Target: an elastic constant C33 of 91 GPa (tolerance 1 GPa) among 8 crystals of space group P-4m2 that contain phosphorus. I run PET-OMat-S+D3(BJ) in UPET on one candidate after another.

The formation energy of every candidate is known from earlier calculations. I list them here.

| candidate | formation energy (eV/atom) |
|---|---|
| Ga3InP4 | -0.334 |
| Ga4Sb2AsP | -0.168 |
| GaIn5P6 | -0.211 |
| ZrTiCo2P2 | -1.051 |
| AlGaIn2P4 | -0.325 |
| Al4AsP3 | -0.532 |
| Al3CuP2Se2 | -0.570 |
| AlInP2 | -0.368 |

Earlier results for crystals of space group P-4m2 that contain phosphorus show that those with a higher formation energy mostly have a lower elastic constant C33. I use this to choose the next candidate. First candidate: GaIn5P6. Its elastic constant C33 comes out as 97 GPa. That is above the target. I move to a higher formation energy and take Ga4Sb2AsP (-0.168 eV/atom), which gives 91 GPa. This crystal meets the target of 91 GPa, and the search is over.